At which share of Ni replaced by Co does the Sommerfeld coefficient of Al7Ni5Pt2 (P2/m) reach 1.270 mJ/(K²·mol of atoms), within 0.200 mJ/(K²·mol of atoms)? This is determined by calculations with PBEsol+DMFT in w2dynamics. The calculations used structures previously relaxed with r2SCAN. The calculations assume a paramagnet at 600 K. Calculations can be carried out at 0, 20, 60, 80 and 100 % and at no other settings.

At 80 %, 3.541 mJ/(K²·mol of atoms) is obtained. Above target. To learn the direction, 20 % is tried next: 1.407 mJ/(K²·mol of atoms). The result lies within the tolerance of the target, so the search was ended after two runs.